Among 14 crystals that contain indium, which reaches a bulk modulus of 80.3 GPa to within 4.0 GPa? Unnamed-code calculations with PBE, one candidate at a time, will tell. Previous calculations provide the formation energy for each candidate, shown in the table.

```
candidate             formation energy (eV/atom)
GaIn2SbAs2 (P-3m1)                        -0.005
In4As2PN (Cm)                             -0.049
Al3In (Cu3Au type)                         0.155
Ga3InN4 (P-43m)                           -0.255
MgIn2As2 (R-3m)                           -0.270
Ga5InAs3P3 (P31m)                         -0.332
In4SiGe3O14 (R-3m)                        -1.703
ScAl2InN4 (P3m1)                          -0.951
InCu7O4 (C2/m)                            -0.412
LiInAg6O4 (R-3m)                          -0.341
AlGaIn2S6 (R3)                            -0.644
AlGa2In2Sb5 (R3m)                         -0.124
In2TeSe (P4/mmm)                          -0.342
Zn4AlInO7 (P6_3/mmc)                      -1.736
```

The formation energy serves as a guide here, since earlier results for crystals that contain indium show that a higher formation energy mostly comes with a lower bulk modulus.

The first candidate is LiInAg6O4, with a bulk modulus of 61.2 GPa.

The result is below the target. We move to a lower formation energy and take AlGaIn2S6 (-0.644 eV/atom), which gives 78.9 GPa.

This crystal matches the target value 80.3 GPa, so the search stops after two runs.